The aim here is to find the biaxial strain in the (100) plane at which Sc5InN6 (C2/m) attains a strain normal to the plane of 0.275 %, to within 0.050 %. The answer comes from calculations with WC, run in SIESTA. Calculations are available only at the following settings: -1, -0.5, +0.5 and +1 %.

An initial run is made at -1 %, and it gives 0.543 %. It is well established that a crystal that is stretched in a plane usually gets thinner across it. As the current result was too high, the setting +0.5 % was the sensible next choice, and it returned -0.261 %.

The two latest results, joined by a straight line, suggest about -0.50 %. At -0.5 %, the closest available value, the calculation gives 0.267 %. With this result inside the tolerance, the search is complete after three runs.